Matching a target Young's modulus within crystals that contain calcium

Using MACE-MPA-0 in MACE 0.3.16, I calculate the Young's modulus of 11 crystals that contain calcium one at a time until one reaches 183.73 GPa within 6.00 GPa.

I list below the known formation energy of the candidates, as obtained in earlier calculations.

| candidate | structure | formation energy (eV/atom) |
|---|---|---|
| CaCd5O6 | P-62m | -1.468 |
| CaLi2SiO4 | P3_121 | -2.817 |
| CaPbSe2 | R-3m | -1.283 |
| BaCaPd4As4 | I4/mmm | -0.725 |
| CaTi2PbO6 | Pmm2 | -2.885 |
| CaZn5CdCo5 | P3m1 | 0.037 |
| Ca2MgO3 | P-3m1 | -2.942 |
| CaZr2PbO6 | Cmmm | -2.949 |
| CaCoPdAs2 | I-4m2 | -0.599 |
| Ca2MgTe3 | Cc | -1.236 |
| CsCa4AsO3 | P-6m2 | -1.955 |

In earlier results for crystals that contain calcium, the Young's modulus mostly went down when the formation energy went up. This guides the search.

First I calculate CaCd5O6 and get 67.80 GPa. The result is below the target. Next is CaZr2PbO6, with a lower formation energy of -2.949 eV/atom, which gives 194.38 GPa. The straight line through the last two results crosses the target at a formation energy near -2.824 eV/atom. The nearest candidate still open is CaLi2SiO4, with -2.817 eV/atom, and its result is 131.62 GPa. That is too low, so I take a crystal with a lower formation energy next: Ca2MgO3, whose formation energy is -2.942 eV/atom. It gives 185.37 GPa. The result lies within the tolerance, so this crystal is the one sought.